Calculations with MACE-MPA-0+D3(BJ) in MACE 0.3.16 are used to search 12 films that contain tantalum for a surface energy of 1.415 J/m², within 0.050 J/m². One candidate is calculated at a time. Earlier calculations provide the mean nearest-neighbour distance for each candidate. These values are given in the following table.

```
candidate         crystal structure    film  mean nearest-neighbour distance (Å)
LaMg2TaO6(11-20)                R-3   8.4 Å                               2.0152
LaTaO4(010)                  Cmc2_1  22.5 Å                               2.0311
Sr2TaGaO6(100)                 I4/m  11.1 Å                               2.0422
TaAsP(100)                     C2/m  16.1 Å                               2.5278
TaNbP2(010)                      Pc   9.4 Å                               2.4511
Li2TaNbO6(11-20)                R-3   7.8 Å                               1.9136
TaAlO4(010)                    Pbcn   5.7 Å                               1.8113
ScTaO4(001)                    P2/c  10.2 Å                               1.9400
LiTaO3(100)                    Cmcm   6.6 Å                               1.8954
TaAs(110)                    I4_1md   4.9 Å                               2.5839
TaAlN2O(010)                     Cc   6.1 Å                               1.7918
Ta2As3P(010)                     Cm   6.7 Å                               2.5045
```

Within films that contain tantalum, earlier results show a higher surface energy for most of those with a larger mean nearest-neighbour distance. This serves as a guide in choosing among the candidates.

The initial candidate is ScTaO4(001), which gives 1.593 J/m². The result lies above the target, so LiTaO3(100) is taken next because of its smaller mean nearest-neighbour distance of 1.8954 Å. It gives 0.333 J/m². To raise the result, the next crystal has a larger mean nearest-neighbour distance: Li2TaNbO6(11-20), at 1.9136 Å. Its calculation gives 1.457 J/m². This is the crystal that was sought, and the search ends.